Finding the biaxial strain in the (001) plane that gives YSc2GaN4 (P4/mmm) a wanted mean nearest-neighbour distance

Using PBE in VASP, we look for the biaxial strain in the (001) plane at which the mean nearest-neighbour distance of YSc2GaN4 (P4/mmm) comes to 2.1346 Å, with a tolerance of 0.0010 Å. We can only run the calculations at -1.5, -0.75, 0, +0.75 and +1.5 %.

The first run, at −0.75 %, gives 2.1493 Å.

We are above the target but cannot yet tell which way to go, so we run at 0 % as well. This gives 2.1438 Å.

Drawing a straight line through the last two results, we place the target at about +1.25 %. At +1.5 %, the nearest setting we can use, the result is 2.1343 Å.

Since the value is within the tolerance, the search ends.